Selection of a crystal with a given maximum zone-centre phonon frequency without LO shift from a set of crystals of two elements

The task is to identify which of 10 crystals of two elements has a maximum zone-centre phonon frequency without LO shift of 301.15 cm⁻¹ within 6.00 cm⁻¹. Candidates are calculated one after another with EAM, using LAMMPS. For each candidate, the volume per atom has been obtained in earlier calculations. These values are collected in the table below.

\begin{tabular}{lr}
\hline
candidate & volume per atom (Å³) \\
\hline
Co7Cu (Cmm2) & 11.20 \\
AlAg (CsCl type) & 17.90 \\
FePd3 (Pmmm) & 14.00 \\
AgW4 (I4/m) & 16.52 \\
W3Mo5 (P2/m) & 15.83 \\
AlNi3 (Fm-3m) & 10.64 \\
Al5Cu (Pmmn) & 14.75 \\
Co4Ag (C2) & 12.45 \\
FeAg3 (Fm-3m) & 16.00 \\
Fe3Cu5 (Pmm2) & 11.87 \\
\hline
\end{tabular}

In earlier results for crystals of two elements, the volume per atom and the maximum zone-centre phonon frequency without LO shift mostly change in opposite directions. This relation, limited to crystals of two elements, served as a guide in the search.

For AlAg, the first candidate, the maximum zone-centre phonon frequency without LO shift is calculated to be 199.97 cm⁻¹. A crystal with a smaller volume per atom is required because the result lies below the target. Al5Cu, with a volume per atom of 14.75 Å³, is calculated next and gives 405.98 cm⁻¹. A straight line through the last two results places the target at a volume per atom of about 16.35 Å³. Of the remaining candidates, AgW4 (16.52 Å³) comes closest and gives 214.21 cm⁻¹. A linear estimate from the two most recent results points to a volume per atom of about 15.72 Å³. The nearest remaining candidate is W3Mo5, with 15.83 Å³, for which 275.25 cm⁻¹ is obtained. A volume per atom between 14.75 Å³ and 15.83 Å³ is indicated by the search rule together with the results obtained so far. Since no untried candidate has a volume per atom within these bounds, no further calculations were carried out. The closest result, 275.25 cm⁻¹, was obtained for W3Mo5.